Calculations with PET-OMAD-S in UPET tell us at which strain along [110] under uniaxial stress the maximum zone-centre phonon frequency without LO shift of SrB6 (Pm-3m) equals 1192 cm⁻¹ within 1 cm⁻¹. The available runs use -2.4, -1.6, -0.8 and 0 %, and nothing lies in between.

The search begins at 0 %, which gives 1184 cm⁻¹.

The search starts at the end of the available range, but the value there is too low. As a result, every remaining candidate lies on one side, and −1.6 % comes next. It yields 1200 cm⁻¹.

The last two runs, joined by a straight line, point to about −0.80 %. At −0.8 %, the nearest available setting, we find 1192 cm⁻¹.

This lies within the tolerance, so the search stops after three runs.